At which strain along [100] under uniaxial stress does the uniaxial stress of Ti3TaSi4 (Pmmm) reach 2.154 GPa, within 0.500 GPa? We answer this with PBEsol calculations in VASP. Runs can be performed at -3, -1.5, +1.5 and +3 %, but not at any intermediate setting.

Starting at +3 %, we obtain 4.315 GPa. The value we have is too high, and more stretching needs more tensile stress. This places the next run at -1.5 %, which returns -2.453 GPa. A straight line through the last two runs reaches the target at about +1.6 %. The nearest available setting, +1.5 %, gives 2.251 GPa. The result falls within the tolerance, and no further runs are needed.